# Search over share of B replaced by C for a wanted distance to the site's neighbours of OsB2 (Pmmn)

The aim of this search is to find the share of B replaced by C at which the distance to the site's neighbours of OsB2 (Pmmn) reaches 1.805 Å, within 0.010 Å. Each setting is checked by a calculation with PBEsol in VASP 6.6.1. Runs are possible only at the following settings: 0, 6.25, 12.5 and 25 %.

The search begins at 0 %, where the calculation gives 1.870 Å.

With the starting setting at the edge of what is available and its result above the target, the search can only proceed in one direction. It moves to 6.25 %, where the calculation returns 1.801 Å. The result is within the tolerance, so the workflow accepts it and stops the search.